The task is to find, among 11 crystals of three elements, a crystal with a volume per atom of 12.97 Å³ within 0.40 Å³. We use PBE+U in VASP and treat the candidates one by one.

The table below gives the known mean atomic mass of each candidate.

| candidate | structure | mean atomic mass (u) |
|---|---|---|
| Eu4Zn12Pd | Im-3m | 88.17 |
| Gd3Zn2Si3 | Cmcm | 85.85 |
| Zn3Ni9O16 | C2 | 35.01 |
| Cr2AuO4 | spinel | 52.14 |
| Fe6OF11 | Amm2 | 31.11 |
| Mn2WO6 | Cmce | 43.30 |
| Mg6VO8 | I4/mmm | 21.65 |
| CoAg5O4 | Pmn2_1 | 66.23 |
| CrP2O7 | P2_1 | 22.59 |
| Gd2CoGe2 | C2/m | 103.74 |
| Na6Cr2O7 | Pc | 23.60 |

The choice of candidates draws on earlier results for crystals of three elements: within this group, a larger volume per atom mostly accompanies a higher mean atomic mass.

1. We take Na6Cr2O7 first and obtain a volume per atom of 14.76 Å³.
2. Too high a value calls for a lower mean atomic mass. With 21.65 u, Mg6VO8 fits, and its calculation yields 10.21 Å³.
3. This result is too low, so we turn to a crystal with a higher mean atomic mass: CrP2O7, whose mean atomic mass is 22.59 u. It gives 12.96 Å³.

This is the crystal the search looks for, and the search ends after three runs.